To find the strain along [1-100] under uniaxial stress that gives CuBi (NiAs type) a volume per atom of 21.21 Å³ (within 0.01 Å³), I ran a series of PET-MAD-S 1.6 calculations in UPET 0.3.1. Runs can be set up at 0, +1.2, +2.4 and +3.6 %, but not at any setting other than these.

At +1.2 % the result is 21.29 Å³. So far the result is too high, and because stretching a crystal usually gives it more volume, the search moves to 0 %. That run gives 21.21 Å³. This result is close enough to 21.21 Å³, and the search ends after two runs.